## A screen of crystals that contain sulfur by shear modulus

The search covers 14 crystals that contain sulfur, looking for a shear modulus of 20 GPa with a tolerance of 1 GPa. Each candidate is calculated separately with SevenNet-0 in SevenNet 0.13.0.

For each candidate, the formation energy is known from earlier calculations and appears in the following table.

| candidate | structure | formation energy (eV/atom) |
|---|---|---|
| LiNbS2 | P-3m1 | −1.04 |
| AlGa3S6 | Cm | −0.70 |
| ZnBeS2 | P3m1 | −0.88 |
| Lu3PbS4 | Pm-3m | −1.42 |
| Zn2Hg2SeS3 | P3m1 | −0.44 |
| Li6Hf2S7 | C2/c | −1.45 |
| Ge2SeS | R-3m | −0.17 |
| MgHg2Te2S | Imm2 | −0.46 |
| La8TeSe2SO8 | C2/m | −3.10 |
| AlGaIn2S6 | P-6m2 | −0.62 |
| MgTi2Se2S2 | C2/m | −1.30 |
| CaMg2Sn2S5 | I4/mmm | −1.09 |
| Ta2SO4 | C2/m | −2.33 |
| MgCu2SeS2 | P3m1 | −0.50 |

Earlier results for crystals that contain sulfur show that those with a higher formation energy mostly have a lower shear modulus, and this guides the choice of candidates.

For AlGa3S6, the first candidate, the result is 25 GPa. The value is too high, which points to a higher formation energy. The next candidate, Zn2Hg2SeS3 at −0.44 eV/atom, gives 15 GPa. A linear estimate from the last two results places the target near a formation energy of −0.57 eV/atom. The closest remaining candidate is AlGaIn2S6 (−0.62 eV/atom), which yields 20 GPa. This is the crystal that matches 20 GPa, found after three runs.